At which thickness of a film with (11-20) faces does the mean nearest-neighbour distance of MoSiC2 (R3m) reach 1.8698 Å, within 0.0010 Å? PET-OMAD-S calculations in UPET 0.3.1 are used to find out. Runs are available only at 4.7, 6.2, 7.8 and 9.3 Å.

Run 1 at 4.7 Å: 1.8613 Å. The first result, obtained at the outermost setting, is under the target. All remaining settings therefore lie in one direction, and the next run, with 6.2 Å, gives 1.8702 Å. The search is complete after two runs, since this value is within the tolerance.